The aim is a crystal with a transverse speed of sound of 3.4 km/s, within 0.1 km/s, chosen from 14 crystals that contain copper. Candidates are calculated one by one with MACE-MPA-0 in MACE. For each candidate the volume per atom is already available from earlier calculations. I list them here.

```
candidate   structure  volume per atom (Å³)
In2CuSn2         C2/c                 24.14
CuSnO3            R3c                 11.52
TiAlCuRh         P4mm                 14.04
CoCu2AuSn4       P2/m                 19.85
Hf2InCuO6          R3                 12.78
Co4NiCu3           P2                 11.31
CoNiCu2          R-3m                 11.36
InCuSi2O6          R3                 10.24
Ti2GaCuO6          R3                 10.56
NbCo2Cu          P3m1                 13.33
NiCu2Pt           R3m                 12.93
CuSiH2O4           Pm                  7.95
Zn2AlCu5       I4/mmm                 12.75
Al8CuAg3         C222                 17.18
```

For crystals that contain copper, I know from earlier results that the transverse speed of sound mostly falls as the volume per atom rises. Where I need a lower transverse speed of sound, I pick a candidate whose volume per atom is larger.

I start with NbCo2Cu, whose transverse speed of sound comes out at 2.2 km/s.

The value falls short, so I look for a smaller volume per atom and pick CuSiH2O4, at 7.95 Å³. Its result is 3.7 km/s.

From a linear estimate based on the last two results, the target should lie near a volume per atom of 9.03 Å³. The closest remaining candidate is InCuSi2O6 (10.24 Å³). It gives 3.6 km/s.

Since the value lies above the target, I choose a crystal with a larger volume per atom. This is CoNiCu2 (11.36 Å³), which gives 2.9 km/s.

Drawing a straight line through the two latest points, I expect the target at a volume per atom of about 10.56 Å³. I take Ti2GaCuO6, at 10.56 Å³, the nearest one left, and obtain 3.4 km/s.

That meets the target 3.4 km/s within the tolerance, so the search ends with this crystal.